Which of 11 crystals that contain gallium has a density of 5.476 g/cm³, within 0.100 g/cm³? The density is calculated with PET-OMAD-S in UPET 0.3.1, one candidate at a time. For each candidate, the mean atomic mass is known in advance. The table lists it.

| candidate | structure | mean atomic mass (u) |
|---|---|---|
| GaN | P4_2/mnm | 41.9 |
| GaAg2Si2B | P-6m2 | 58.7 |
| LaGa2 | P6/mmm | 92.8 |
| AlGaO3 | R32 | 28.9 |
| AlGaIn2Sb4 | Pm | 101.7 |
| Ga2HgTe4 | I-4 | 121.5 |
| Al2GaInN4 | R3m | 36.8 |
| Li2AlGaC2 | P-4m2 | 22.4 |
| GaB3P2N2 | Cm | 24.0 |
| Ga3AlN4 | I-42m | 36.5 |
| Li2AlGa2As | P3m1 | 42.5 |

The choice of the next candidate follows a trend from earlier results for crystals that contain gallium: where the mean atomic mass is higher, the density is mostly higher as well. The calculation for GaAg2Si2B comes first and yields 6.059 g/cm³. The value is too high. The candidate GaN has a lower mean atomic mass, 41.9 u, and its result is 5.836 g/cm³. Above target, so the next candidate is AlGaO3, with a lower mean atomic mass of 28.9 u. It gives 5.256 g/cm³. Fitting a straight line to the last two points places the target near a mean atomic mass of 33.8 u. Ga3AlN4, with 36.5 u, is nearest among those left and yields 5.438 g/cm³. With this result inside the tolerance, the crystal is identified and the search is complete after four runs.